**Be2Ge2Pb (P4/nmm): adjusting strain along [100] under uniaxial stress to reach a given density**

We looked for the strain along [100] under uniaxial stress that brings the density of Be2Ge2Pb (P4/nmm) to 7.58 g/cm³ (tolerance 0.01 g/cm³), calculating with LDA in VASP. The settings open to us are limited to 0, +1.5, +3 and +4.5 %.

We started at +3 %, which gives 7.53 g/cm³.

So far the result is too low, and stretching a crystal usually lowers its density. That points to 0 %, which gives 7.58 g/cm³.

That meets the tolerance, and the search finishes after two runs.